The density of CaCO3 (Pnma) as a function of share of Ca replaced by Cd

The goal is a density of 4.6 g/cm³ for CaCO3 (Pnma), with a tolerance of 0.1 g/cm³. We vary the share of Ca replaced by Cd and calculate each case with r2SCAN in VASP. Runs can only be made at 0, 25, 50, 75 and 100 %.

A first calculation at 25 % gives 3.2 g/cm³. Too low. Since one run gives no direction, the next run is at 50 %, and it yields 3.7 g/cm³. A straight line through the last two runs reaches the target at about 95 %. The nearest available setting is 100 %, which gives 4.8 g/cm³. With the target between the results at 50 % and 100 %, the obvious next step is 75 %. It yields 4.2 g/cm³. No available setting meets the target. Between the neighbours 75 % and 100 % the result crosses 4.6 g/cm³, but both miss it by more than the tolerance. The nearer one is 100 %, which gives 4.8 g/cm³. Drawing a straight line between them, we would expect the target at about 92 %.